Screening crystals that contain manganese by maximum atomic spin moment

This search goes through 10 crystals that contain manganese looking for a maximum atomic spin moment of 3.09 μB (tolerance 0.10 μB). Each candidate is calculated on its own, using PBEsol in ABINIT.

Each candidate's density of states near the Fermi level is known from previous calculations and listed below.

```
candidate         structure  DOS within 0.2 eV of the Fermi level (states/eV per atom)
MnCoSn2O6                R3                                                      0.617
Mn4Al5Co             P4/mmm                                                      0.460
MnN               rock salt                                                      0.608
Mn3SnC                Pm-3m                                                      0.773
MnN                wurtzite                                                      0.789
YMnS3      cubic perovskite                                                      0.260
YScMn2O6              P-3m1                                                      0.131
MnSi                  P2_13                                                      0.646
K2LiMnF6              Fm-3m                                                      0.439
MnCo              CsCl type                                                      0.901
```

Among crystals that contain manganese, a higher density of states near the Fermi level mostly goes with a smaller maximum atomic spin moment in earlier results. We use that to guide the choice. The first run is Mn3SnC, giving 1.07 μB. Below target. Next is YMnS3, with a lower density of states near the Fermi level (0.260 states/eV per atom). Result: 3.05 μB. This one fits 3.09 μB within the tolerance, so the search ends here after two runs.